### Finding the right density of states near the Fermi level among crystals that contain molybdenum

Here we search 10 crystals that contain molybdenum for a density of states near the Fermi level of 0.39 states/eV per atom. The tolerance is 0.01 states/eV per atom. We calculate one candidate after the other with r2SCAN+SOC in the unnamed code. The geometry of each crystal was relaxed earlier, using r2SCAN.

Each candidate comes with a known mean atomic mass, listed here:

<table>
<tr><th>candidate</th><th>structure</th><th>mean atomic mass (u)</th></tr>
<tr><td>HfTi2MoN4</td><td>P4mm</td><td>53</td></tr>
<tr><td>WMo</td><td>C2/m</td><td>140</td></tr>
<tr><td>RuMo</td><td>WC type</td><td>99</td></tr>
<tr><td>WMoSi2C4</td><td>P3m1</td><td>48</td></tr>
<tr><td>Ta5W4Mo</td><td>P4/mmm</td><td>174</td></tr>
<tr><td>Ti2MoGe2</td><td>P4/mbm</td><td>67</td></tr>
<tr><td>NbRuMoC</td><td>P-6m2</td><td>75</td></tr>
<tr><td>MoN</td><td>P6_3/mmc</td><td>55</td></tr>
<tr><td>Mo2P3F3</td><td>Cmmm</td><td>43</td></tr>
<tr><td>Nb2Mo3</td><td>C2/m</td><td>95</td></tr>
</table>

Among crystals that contain molybdenum, a higher mean atomic mass mostly goes with a higher density of states near the Fermi level, according to earlier results. That helps us pick the next candidate. Our first calculation is for WMoSi2C4. It gives 0.41 states/eV per atom. Too high. The next candidate should have a lower mean atomic mass. We choose Mo2P3F3, whose mean atomic mass is 43 u, and get 0.39 states/eV per atom. This is the crystal we were looking for.